# Screening crystals of space group I4mm that contain carbon by elastic constant C12

We have 12 crystals of space group I4mm that contain carbon and want the one whose elastic constant C12 is 252 GPa, give or take 5 GPa. Using MACE-MPA-0 in MACE, we compute the elastic constant C12 candidate by candidate. For reference, these are the formation energies of the candidates from earlier calculations.

```
candidate    formation energy (eV/atom)
ZrHf3CN3                         -1.654
Hf2Ta3Nb2C7                      -0.747
Hf2TiC2N                         -1.267
TiTaNbC3                         -0.729
Ta2NbSiC2                        -0.319
Zr2VCN2                          -1.172
TiNb2CN2                         -1.101
Zr2HfCN2                         -1.547
ZrHf2CN2                         -1.586
TaNbMoC3                         -0.383
TaNbVC3                          -0.520
Hf3TiCN3                         -1.646
```

Earlier results for crystals of space group I4mm that contain carbon show that those with a higher formation energy mostly have a higher elastic constant C12. We use this to guide the choice.

Our first calculation, for TiTaNbC3, gives 235 GPa. Too low, so we move to a higher formation energy and try TaNbVC3 (-0.520 eV/atom), which gives 254 GPa. That matches 252 GPa within the tolerance, so this crystal is our answer.